### Search over pressure for a given band gap of KBrO3 (R3m)

Task: set the pressure so that the band gap of KBrO3 (R3m) is 3.68 eV, within 0.03 eV. Method: r2SCAN. Program: VASP 6.6.1. Calculations can be done at 0, 1.5, 3 and 4.5 GPa and at no other setting.

The first run, at 0 GPa, gives 4.06 eV.

The first run used a setting at one end of the range. Its value was too high. Only settings on one side remain. The next run uses 3 GPa. It gives 3.68 eV. This matches 3.68 eV within the tolerance. The search stops after two runs.